### Setting strain along [110] under uniaxial stress so that SiC (zinc blende) has the wanted Young's modulus

Question: at which strain along [110] under uniaxial stress does the Young's modulus of SiC (zinc blende) reach 449.17 GPa, within 0.50 GPa? Answered with PBEsol calculations in Quantum ESPRESSO 7.5. Runs are limited to -2.4, -1.6, -0.8 and 0 %.

Starting at 0 %, the result is 438.36 GPa. First run at an extreme setting: the value is too low. All remaining settings lie on one side of it. Next is −0.8 %, with a result of 442.27 GPa.

A straight line through the last two runs reaches the target at about −2.21 %. Nearest available setting: −2.4 %, giving 449.10 GPa. This meets the target within the tolerance, and no further runs are needed.

The full set of runs follows, in order of execution.

```
strain (%)	Young's modulus (GPa)
0	438.36
-0.8	442.27
-2.4	449.10
```